**Matching a required ionisation energy among sheets that contain sulfur**

Goal: an ionisation energy of 6.21 eV, within 0.04 eV, among 10 sheets that contain sulfur. Candidates are run singly with HSE03 in VASP. All structures had been relaxed with PBE+D3(BJ) before these calculations. Earlier calculations give the band gap for each candidate:

```
candidate	form	band gap (eV)
PtS2	4 layers	0.8
GaInSeS	2 layers	1.9
SnSeS	single layer	1.4
GaS	single layer	3.1
Al2SeS	single layer	2.7
GeSeS	2 layers	0.3
InS	turned 180°, S over a hollow	2.0
SnS2	4 layers	2.0
WS2	5 layers	1.4
MoS2	turned 180°, S over a hollow	1.7
```

The choice is guided by earlier results for sheets that contain sulfur: where the band gap is larger, the ionisation energy is mostly higher as well.

The first candidate is Al2SeS, with an ionisation energy of 6.48 eV.

The result is above target. Next is SnS2, with a smaller band gap of 2.0 eV, giving 7.10 eV.

The rule of thumb fails for SnS2: its result is further from the target. Factors besides band gap play a part. PtS2 follows, chosen for its smaller band gap of 0.8 eV. Result: 5.67 eV.

The result is below target. Next is MoS2, with a larger band gap of 1.7 eV, giving 5.74 eV.

The value is too low. GaInSeS, whose band gap is larger at 1.9 eV, gives 6.21 eV.

That meets the target within the tolerance. This crystal is the one sought, and the search ends here.